Locating the pressure that yields a desired lattice parameter a for CuBiF4 (R-3m)

We determine the pressure at which CuBiF4 (R-3m) attains a lattice parameter a of 4.01 Å to within 0.01 Å, using PBE in Quantum ESPRESSO. No setting other than 0, 2.5, 5, 7.5 and 10 GPa can be sampled.

The search begins at 0 GPa, with a result of 4.10 Å. 5 GPa is chosen next because the value is too high and pressure usually shortens the lattice parameters. This run gives 4.05 Å. Linear estimation from the two latest runs gives about 9.0 GPa. The nearest available setting is 10 GPa, which returns 4.01 Å. No further adjustment is required, as this result meets the tolerance.

The complete sequence of runs is given in the table below.

| pressure (GPa) | a (Å) |
|---|---|
| 0 | 4.10 |
| 5 | 4.05 |
| 10 | 4.01 |